Which of 16 films with (11-20) faces has a surface energy of 0.97 J/m², within 0.09 J/m²? I calculate the surface energy with PBEsol in VASP 6.6.1, one candidate at a time. I list below the mean nearest-neighbour distance of each candidate, as known from earlier calculations.

| candidate | crystal structure | film | mean nearest-neighbour distance (Å) |
|---|---|---|---|
| ScZnAlO4(11-20) | R3m | 8.0 Å | 1.89 |
| La2Ni2I(11-20) | P-6m2 | 4.1 Å | 2.64 |
| InCuAg2(11-20) | P3m1 | 8.9 Å | 2.61 |
| AlInAs2(11-20) | P3m1 | 6.2 Å | 2.49 |
| AlIn4As5(11-20) | R3m | 8.5 Å | 2.57 |
| Hg5Se4S(11-20) | R3m | 6.5 Å | 2.58 |
| La2CCl(11-20) | R-3m | 3.8 Å | 2.50 |
| SrCaO2(11-20) | P-6m2 | 6.8 Å | 2.27 |
| BN(11-20) | wurtzite | 10.2 Å | 1.51 |
| CdPbSeS(11-20) | R3m | 6.1 Å | 2.60 |
| ZrWN2(11-20) | P-6m2 | 7.3 Å | 2.08 |
| V2AlC(11-20) | P6_3/mmc | 5.8 Å | 2.12 |
| CoPtSeO(11-20) | R3m | 7.7 Å | 2.01 |
| ZnGaPS(11-20) | R3m | 5.7 Å | 2.30 |
| SrGeTeO6(11-20) | P312 | 10.2 Å | 1.93 |
| CdHg2Se3(11-20) | P3m1 | 4.3 Å | 2.57 |

Earlier results for films with (11-20) faces show that those with a larger mean nearest-neighbour distance mostly have a lower surface energy. I used this to choose among the candidates.

For AlInAs2(11-20), the first candidate, I get 0.61 J/m².

The last result falls short, so I turn to ZnGaPS(11-20), whose mean nearest-neighbour distance of 2.30 Å is smaller. This gives 0.74 J/m².

Drawing a straight line through the last two results, I expect the target at a mean nearest-neighbour distance of about 1.96 Å. SrGeTeO6(11-20), with 1.93 Å, is nearest and gives 1.18 J/m².

A straight line through the last two results puts the target at a mean nearest-neighbour distance of about 2.11 Å. Of the remaining candidates, V2AlC(11-20) comes nearest (2.12 Å), and it gives 3.13 J/m².

Contrary to the rule of thumb, V2AlC(11-20) took the value further from the target. The mean nearest-neighbour distance clearly does not decide everything, and I go on. To bring the value down, I pick SrCaO2(11-20), with a larger mean nearest-neighbour distance (2.27 Å), and get 1.05 J/m².

It matches the target of 0.97 J/m², so the search ends with this crystal.